## Searching crystals of four elements for the desired effective hole mass

Which of 9 crystals of four elements has an effective hole mass of 1.2 mₑ, within 0.1 mₑ? The candidates were calculated one at a time with WC in SIESTA to answer this. Each structure entered these calculations after a prior relaxation with PBE. Previous calculations supply the minimum direct gap for all candidates, listed in the table that follows.

\begin{tabular}{lrr}
\hline
candidate & structure & minimum direct gap (eV) \\
\hline
Al6GaAs6P & Imm2 & 1.4 \\
LaScAl2O6 & R32 & 3.8 \\
Lu2TaNbO8 & P2 & 3.6 \\
LuScGa2O6 & P-3m1 & 2.6 \\
Al6BAs6P & Imm2 & 1.0 \\
LuScAl2O6 & P-3m1 & 4.0 \\
Al3Ga3AsP5 & Pmm2 & 1.5 \\
Al3B3AsP5 & Pmm2 & 0.6 \\
YSc3In2N6 & Cm & 0.9 \\
\hline
\end{tabular}

Among crystals of four elements, a larger minimum direct gap has mostly gone along with a larger effective hole mass in earlier results, which served as a guide in this search.

1. The search begins with Al6GaAs6P, which gives an effective hole mass of 0.2 mₑ.
2. The value is too low, which points to a crystal with a larger minimum direct gap, and LaScAl2O6, whose minimum direct gap is 3.8 eV, yields 1.0 mₑ.
3. As the result falls short of the target, LuScAl2O6, with a larger minimum direct gap of 4.0 eV, is calculated next and gives 1.1 mₑ.

This crystal meets the target within the tolerance and ends the search.